## Screening crystals that contain gallium by minimum direct gap

The task is to find which of 11 crystals that contain gallium has a minimum direct gap of 1.74 eV, to within 0.10 eV. Calculations with PBEsol in VASP 6.6.1 give the minimum direct gap of one candidate at a time.

Previous calculations fix the volume per atom of every candidate. The table below gathers these results.

| candidate | structure | volume per atom (Å³) |
|---|---|---|
| AlGaCu2S4 | I-42m | 18.16 |
| Y3ScGa2N6 | Cm | 14.67 |
| Ga2InP3 | Cm | 21.76 |
| SrGaGeH | P3m1 | 18.58 |
| Ba3VGa3Si2O14 | P321 | 13.80 |
| Al2GaInN4 | P-6m2 | 11.58 |
| YSc2GaN4 | Pmmm | 11.60 |
| Ca2TaGaN4 | P4mm | 13.96 |
| Al2GaN3 | Cmc2_1 | 10.76 |
| MgScGaO4 | Imma | 11.18 |
| Ga2In3As2P3 | Imm2 | 24.22 |

Among crystals that contain gallium, a larger volume per atom mostly goes with a smaller minimum direct gap, as earlier results show. The search uses this to pick candidates.

The first candidate is Ba3VGa3Si2O14, and its minimum direct gap is 1.93 eV. The value lies above the target, and Y3ScGa2N6, with a larger volume per atom of 14.67 Å³, comes next. The calculation yields 1.74 eV. This matches the target of 1.74 eV, and the search stops after two runs.